There are 16 candidates, all crystals that contain aluminium. The goal is a minimum direct gap of 4.29 eV, with a tolerance of 0.10 eV. Calculations use PBE in VASP 6.6.1, one crystal at a time.

Each candidate has a formation energy from earlier calculations. These are listed below.

| candidate | formation energy (eV/atom) |
|---|---|
| AlB3N4 (P-43m) | −0.9578 |
| Al4AsP3 (P-43m) | −0.5896 |
| Al5Sb4As (Imm2) | −0.2141 |
| Al6BiSb5 (P-4m2) | −0.1250 |
| LaLuAl2O6 (Pmma) | −3.2869 |
| Al5As4P (R3m) | −0.5111 |
| AlGaCu2S4 (P-3m1) | −0.5396 |
| Sc3Al2InN6 (P3m1) | −1.1949 |
| Al2GaInP4 (P-42m) | −0.4629 |
| AlBBi2O6 (P4/mmm) | −1.5216 |
| AlAuAsBr (R3m) | −0.3502 |
| SrLi3AlTe4 (P-43m) | −0.7950 |
| LaYScAlO6 (R3) | −3.3943 |
| Sc4AlGa3N8 (P-4) | −1.0942 |
| AlBiO4 (P3_121) | −1.5138 |
| AlBiO3 (cubic perovskite) | −2.0171 |

Earlier results cover crystals that contain aluminium. In these, the minimum direct gap is mostly smaller where the formation energy is higher. The search uses this as a guide.

1. Al6BiSb5 is calculated first. It gives 0.90 eV.
2. The value lies below the target. A candidate with a lower formation energy is needed. LaYScAlO6, at −3.3943 eV/atom, gives 4.50 eV.
3. The linear estimate calls for a formation energy near −3.2036 eV/atom. The closest remaining candidate is LaLuAl2O6, with −3.2869 eV/atom. The result is 4.36 eV.

This crystal fits the requirement. No further candidates are needed.